We searched for the pressure that brought the lattice parameter a of ZnO (rock salt) to 4.2328 Å, to within 0.0040 Å, using PBEsol calculations in VASP 6.6.1. Only a fixed set of settings was available for the simulations: 0, 3, 6 and 12 GPa.

The search began at 0 GPa, which gave 4.2741 Å. The value so far was too high. Since pressure usually shortens the lattice parameters, the next run used 3 GPa, which gave 4.2523 Å. Drawing a straight line through the two latest results suggested about 5.7 GPa. The nearest setting, 6 GPa, gave 4.2317 Å. The value was within the tolerance of the target, which ended the search after three runs.